One at a time, 12 crystals of space group Pm-3 are examined with PET-OMat-S in UPET to find a crystal whose maximum zone-centre phonon frequency without LO shift comes to 207 cm⁻¹, within 6 cm⁻¹. Each candidate's volume per atom is known from earlier work of this kind and is shown in the following table.

| candidate | volume per atom (Å³) |
|---|---|
| AlPtMo6 | 15.53 |
| CoNiMo6 | 14.50 |
| Mn6FeCu | 11.15 |
| ZnNiW6 | 15.32 |
| CoRhMo6 | 14.94 |
| PtIrMo6 | 15.55 |
| Nb6InTl | 19.16 |
| Ta6GaPb | 18.48 |
| Cr6InSi | 12.73 |
| CuPtW6 | 15.64 |
| Nb6InSn | 18.97 |
| Nb6AlPt | 17.66 |

The choice of candidates is guided by a trend seen in earlier results for crystals of space group Pm-3, in which a larger volume per atom is mostly accompanied by a lower maximum zone-centre phonon frequency without LO shift.

Beginning with Nb6AlPt, the maximum zone-centre phonon frequency without LO shift is found to be 281 cm⁻¹. Too high, then. Moving to a larger volume per atom leads to Nb6InTl (19.16 Å³), for which the calculation returns 184 cm⁻¹. Linear estimation gives a volume per atom of about 18.80 Å³ for the target. Among the candidates left, Nb6InSn lies nearest at 18.97 Å³, and its result is 185 cm⁻¹. With the value below the target, Ta6GaPb is chosen for its smaller volume per atom of 18.48 Å³. Its result is 205 cm⁻¹. This crystal fulfils the requirement, and no further candidates need to be examined.